The aim is to find the biaxial strain in the (001) plane at which Al4AsP3 (Amm2) reaches a maximum zone-centre phonon frequency without LO shift of 416 cm⁻¹, to within 1 cm⁻¹. We use PBE calculations, run in VASP 6.6.1. We can only run the calculation at -1, 0, +1 and +2 %.

To begin with, we calculate at 0 % and get 418 cm⁻¹. The result is too high, and with just one run the direction is unclear. We therefore try −1 %, which gives 422 cm⁻¹. The direction was wrong. A run on the other side at +1 % gives 413 cm⁻¹. The search ends without a match. Results for 0 % and +1 %, two neighbouring settings, fall on either side of 416 cm⁻¹, and neither is close enough. The nearest is 0 %, which gave 418 cm⁻¹. Interpolating linearly between them gives about +0.4 % for the target.